We looked for a Fermi velocity of 4.76 ×10⁵ m/s, within 0.20 ×10⁵ m/s, among 8 crystals of space group P6/mmm. One candidate at a time was calculated with LDA in Elk. Structural relaxation was carried out earlier with a separate method, PBE. The candidates and their known mean atomic mass are listed below.

```
candidate  mean atomic mass (u)
Zn2Bi                       113
Ti                           48
Mg2Bi                        86
VB2                          24
YCd2                        105
ZrAl2                        48
In2Bi                       146
Cd2Bi                       145
```

In earlier results for crystals of space group P6/mmm, crystals whose mean atomic mass is higher mostly have a higher Fermi velocity. We rely on this trend when selecting candidates. For the first candidate, YCd2, the Fermi velocity came out as 5.30 ×10⁵ m/s. With the result above the target, we turned to Mg2Bi, whose mean atomic mass of 86 u is lower. It yielded 8.80 ×10⁵ m/s. For Mg2Bi, the result went in the wrong direction. The mean atomic mass alone therefore does not settle the outcome. With the result above the target, we turned to VB2, whose mean atomic mass of 24 u is lower. It yielded 4.84 ×10⁵ m/s. It is therefore the crystal that was looked for. The search required three runs.